Which biaxial strain in the (0001) plane gives the wanted volume per atom for CdCu2SnO4 (P-3m1)

Target: a volume per atom of 15.11 Å³ for CdCu2SnO4 (P-3m1), within 0.04 Å³. I vary the biaxial strain in the (0001) plane and calculate with PET-OMat-S, using UPET. I can only run the calculation at 0, +1.2, +2.4 and +3.6 %.

I start at +1.2 %. It gives 15.34 Å³. The value so far is too high. Since stretching a crystal usually gives it more volume, I moved to 0 %, which gave 15.10 Å³. That meets the target of 15.11 Å³, and I end the search. By interpolation, I estimate 15.11 Å³ at about +0.05 %.